**Adjusting pressure to obtain a given volume per atom for Si5SnC4 (R3m)**

For Si5SnC4 (R3m), we seek the pressure that brings the volume per atom to 13.04 Å³, allowing a deviation of 0.02 Å³. The values come from VASP calculations with rev-vdW-DF2. Calculations are available at 0, 1.5, 3 and 4.5 GPa and at no other settings.

We begin at 0 GPa, where the calculation yields 13.38 Å³. So far the result is too high. It is known that pressure lowers the volume per atom, and this points the search toward 1.5 GPa. The value there is 13.19 Å³. Fitting a straight line to the last two runs gives an estimate of about 2.7 GPa for the target. With 3 GPa as the nearest available setting, the result is 13.04 Å³. The search ends here. At 3 GPa the value is 13.04 Å³, close enough to 13.04 Å³, and three runs were made in all.